**A search among crystals that contain ruthenium for a chosen density of states near the Fermi level**

PBE calculations in GPAW, done one candidate at a time, are used to find which of 15 crystals that contain ruthenium has a density of states near the Fermi level within 0.04 states/eV per atom of 1.23 states/eV per atom. The structures were not relaxed with the method used for these calculations. They come from an earlier relaxation with PBEsol. For all candidates, the mean atomic mass is known in advance:

```
candidate            mean atomic mass (u)
TiNbAl3RhRu4 (Amm2)                    73
CoPtRuSi6 (P3m1)                       58
RuWCN (P-6m2)                          78
CuRu (R-3m)                            82
La2AlRuO6 (P4/mmm)                     50
Pt3RuSi2Ge2 (Pm)                      111
Al2CoRu (P4/mmm)                       53
CoIrRu (I4mm)                         117
PdRuSi (P-62m)                         79
SrRuO3 (I4/mcm)                        47
NiRh2Ru (P3m1)                         91
Rh3Ru7 (P3m1)                         102
CoNiRu (Imm2)                          73
YGaRu3Bi (P-6m2)                      112
FeNiRu2 (C2/m)                         79
```

The choice is guided by earlier results for crystals that contain ruthenium, in which a higher mean atomic mass mostly goes with a higher density of states near the Fermi level.

We start with RuWCN, which gives 0.66 states/eV per atom. This is too low, so we move to a crystal with a higher mean atomic mass: Pt3RuSi2Ge2, with 111 u. It gives 0.22 states/eV per atom. Contrary to the rule of thumb, Pt3RuSi2Ge2 takes us away from the target. More than the mean atomic mass is at play, so the search continues. Since the result is below the target, the next candidate should have a higher mean atomic mass. We choose CoIrRu (117 u), which gives 1.24 states/eV per atom. This meets the target: CoIrRu has 1.24 states/eV per atom, found in three runs.